**On the pressure required for a given change in volume per atom of Sn (diamond)**

The question considered here is which pressure gives Sn (diamond) a change in volume per atom of -4.16 %, to within 0.20 %. It is answered with PBEsol calculations carried out in the unnamed code. The set of settings at which calculations were possible is limited to 0.5, 1, 1.5 and 2 GPa.

The starting point is 0.5 GPa, for which the calculation returns -1.16 %. A value that is too high at an extreme setting leaves only one direction open. Accordingly, 1 GPa was examined next, and it gave -2.25 %.

Drawing a straight line through the two most recent results suggests about 1.88 GPa. The run is therefore made at 2 GPa, the nearest available setting, and yields -4.25 %. With this result inside the tolerance, the search is complete after three runs.